At what biaxial strain in the (001) plane does ZrO2 (P2_1/c) arrive at a band gap of 3.685 eV, give or take 0.010 eV? The search below answers this with BLYP calculations in VASP. The geometry of each crystal came from an earlier relaxation with PBEsol, a method other than the one used for the values here. Because runs can only be performed at -3, -1.5, 0, +1.5 and +3 %, the question comes down to choosing among these settings.

To begin with, a run at 0 % gives 3.703 eV.

This result is above the target, and one run alone cannot show which way the setting should move, so the next run is made at -1.5 %, giving 3.779 eV.

That moved away from the target, so the search turns around and tries +1.5 % on the other side, obtaining 3.653 eV.

The search closes without a match. The target of 3.685 eV lies between the results for 0 % and +1.5 %, two adjacent settings, but both miss by more than the tolerance allows. Of the pair, 0 % comes nearest with 3.703 eV. Interpolating linearly between them puts the target at about +0.5 %.